One at a time, candidates from 8 crystals that contain indium are calculated with PBE+D3(BJ) in GPAW until one shows a minimum direct gap of 0.82 eV, within 0.02 eV.

For each candidate the formation energy is already known from earlier work of this kind and appears in the table that follows.

| candidate | structure | formation energy (eV/atom) |
|---|---|---|
| NaInCl4 | C2/m | -1.49 |
| Ga3In9TeSe6S5 | P31m | -0.52 |
| AlGa2In3Se3S3 | Cm | -0.59 |
| In8Se7S | P3m1 | -0.50 |
| Al2Ga5InTe8 | P3m1 | -0.30 |
| GaIn3S4 | Cm | -0.63 |
| InCuCl4 | P2/m | -0.92 |
| In3AsP2 | P3m1 | -0.20 |

Earlier results for crystals that contain indium show that those with a higher formation energy mostly have a smaller minimum direct gap. This relation guides the choice among the candidates.

The search starts with NaInCl4, which gives 3.23 eV. To bring the value down, a crystal with a higher formation energy is needed. In8Se7S, with -0.50 eV/atom, gives 0.32 eV. By a linear estimate, a formation energy of about -0.67 eV/atom should meet the target. Among the remaining crystals, GaIn3S4 lies nearest with -0.63 eV/atom. Its result is 0.83 eV. The value matches 0.82 eV within the tolerance, so this is the crystal sought.